The search covers 15 crystals that contain hafnium. Effective hole mass is calculated successively with PBEsol in GPAW until a value within 0.07 mₑ of 1.80 mₑ is found. The table lists the minimum direct gap of every candidate, taken from earlier calculations.

\begin{tabular}{lrr}
\hline
candidate & structure & minimum direct gap (eV) \\
\hline
Hf2SeN2 & P-3m1 & 1.760 \\
BaHfAl2O6 & R32 & 3.191 \\
ZrHf2Pb3O9 & Amm2 & 2.769 \\
HfSn2Pb3O9 & P4/mmm & 2.463 \\
Hf2SiSnO8 & Imm2 & 2.484 \\
Y2HfTiO7 & Cm & 4.354 \\
KScHf2O6 & Amm2 & 3.710 \\
HfSnSO2 & P4/mmm & 0.647 \\
Sr2HfSnO6 & P4/m & 4.001 \\
HfSnS4 & I-4 & 1.631 \\
HfO2 & rutile & 3.831 \\
Sr2HfSnO6 & Fm-3m & 4.019 \\
Zr3HfS8 & C2/c & 0.821 \\
CsHfTlF6 & P3m1 & 5.854 \\
HfTi3O8 & P2 & 2.778 \\
\hline
\end{tabular}

Among crystals that contain hafnium, a larger minimum direct gap has mostly gone with a larger effective hole mass in earlier results, and the search uses this.

Candidate 1: HfO2, result 1.99 mₑ. Above target. A candidate with a smaller minimum direct gap is taken: KScHf2O6, minimum direct gap = 3.710 eV, giving 1.76 mₑ. Search complete: this crystal meets 1.80 mₑ.